The question was what biaxial strain in the (0001) plane brings the mean nearest-neighbour distance of Al2GaSb2As (P3m1) to 2.562 Å, give or take 0.001 Å. I searched for the answer with PBE in VASP 6.6.1. Runs are possible only at -2.25, -1.5, -0.75 and 0 %.

My first run, at 0 %, gave 2.587 Å.

The value so far was too high. Since stretching a crystal usually moves its atoms apart, I knew which side to go to, and the next run at −1.5 % gave 2.570 Å.

Following a straight line through the last two results, I expected the target near −2.21 %. So I tried −2.25 %, the nearest setting, and got 2.562 Å.

That falls within the tolerance, so I did not need further runs. It took three runs in all.